**Search over biaxial strain in the (111) plane for a wanted isotopically pure lattice thermal conductivity at 300 K of CaF2 (fluorite)**

The biaxial strain in the (111) plane at which the isotopically pure lattice thermal conductivity at 300 K of CaF2 (fluorite) reaches 6.6 W/(m K), within 0.2 W/(m K), was determined by calculations with PBEsol in Quantum ESPRESSO. Runs can only be carried out at the following settings: -1, 0, +1 and +2 %.

The search was started at 0 %, where 9.1 W/(m K) was obtained.

Too high a value was obtained, and one run does not show which way to go. A second run at -1 % gave 9.6 W/(m K).

The direction was wrong, so the search turned to the other side, to +1 %, which gave 7.8 W/(m K).

The last two runs, joined by a straight line, reach the target at about +2.3 %. The run at +2 %, the nearest available setting, gave 6.5 W/(m K).

The tolerance is met by this value, so the search was concluded.